Using PBEsol in SIESTA 5.4.2, we search for the biaxial strain in the (0001) plane that gives Ni3Pt (R-3m) a Fermi velocity of 2.75 ×10⁵ m/s, within 0.01 ×10⁵ m/s. The choice is limited to -2.25, -1.5, -0.75 and 0 %, because runs were possible only at these settings.

The search begins at 0 %, and the result there is 2.69 ×10⁵ m/s. With the first run at the limit of the range and its value too low, only the settings on the far side were left to try. -0.75 % came next and gave 2.72 ×10⁵ m/s. From a straight line through the last two runs, the target should be reached near -1.50 %. The run at -1.5 %, the nearest available setting, gives 2.75 ×10⁵ m/s. The difference from the target is within the tolerance, and the search was complete after three runs.

The complete set of runs, in the order in which they were made, is shown in the table below.

```
strain (%)	mean Fermi velocity (×10⁵ m/s)
0	2.69
-0.75	2.72
-1.5	2.75
```